### Dependence of the mean nearest-neighbour distance of Ta3NbC3 (R3m) on the share of Ta replaced by W

For Ta3NbC3 (R3m), the share of Ta replaced by W is varied until the calculated mean nearest-neighbour distance equals 2.183 Å within 0.003 Å. All runs use PET-OMat-S in UPET 0.3.1. Calculations are available only at the settings 0, 16.7, 66.7, 83.3 and 100 %.

At 0 %, the first calculation yields 2.194 Å.
First run: extreme setting, value too high. Only the settings on one side remain, so 16.7 % comes next. Result: 2.190 Å.
A straight line through the last two runs reaches the target at about 46 %. The nearest available setting is 66.7 %, which gives 2.174 Å.
No setting satisfies the tolerance in this case. The results for 16.7 % and 66.7 %, which are neighbours among the available settings, bracket the target of 2.183 Å without either coming close enough. The best of them is 16.7 %, with 2.190 Å. On a straight line between the two results, the target corresponds to about 39 %.